At what number of layers does the band gap of MoS2 (P6_3/mmc) reach 1.12 eV, within 0.04 eV? Calculations with r2SCAN+rVV10 in VASP answer this. The structures were relaxed beforehand with PBE+D3(BJ). Calculations can be done for 1, 2, 3 and 4 layers and for no other setting.

At 4 layers, the result is 1.01 eV. The result is too low, and the first run sat at the edge of the range. So only one direction is left. Running 2 layers gives 1.32 eV. Since the target falls between the values at 2 layers and 4 layers, 3 layers comes next. This gives 1.11 eV. This meets the target, 1.12 eV, within the tolerance. The search took three runs.